The aim is the biaxial strain in the (001) plane at which WSeS (Cm) has a mean nearest-neighbour distance of 2.454 Å (tolerance 0.001 Å). Runs were done with PBE+D3(BJ) in VASP. There are no runs outside -2, -1, 0, +1 and +2 %, so intermediate settings cannot be checked.

At 0 % the result is 2.448 Å.

The last value is too low, and stretching a crystal usually moves its atoms apart. The next setting is therefore +1 %, with a result of 2.454 Å. This meets the target within the tolerance. Total: two runs.